# Search over biaxial strain in the (100) plane for a wanted density of KNaZrN2 (P-4m2)

For KNaZrN2 (P-4m2), the biaxial strain in the (100) plane was sought at which the density equals 3.103 g/cm³, within 0.004 g/cm³. The answer was obtained from PBEsol calculations in VASP. The settings at which runs are possible are limited to -2, -1, 0, +1 and +2 %.

At +1 %, the first run gave 3.091 g/cm³. Because the result so far was too low and stretching a crystal usually lowers its density, -1 % was chosen next. It gave 3.128 g/cm³. The last two runs, joined by a straight line, reach the target at about +0.4 %. The run at 0 %, the nearest available setting, gave 3.106 g/cm³. The tolerance is met by this value, so the search was concluded.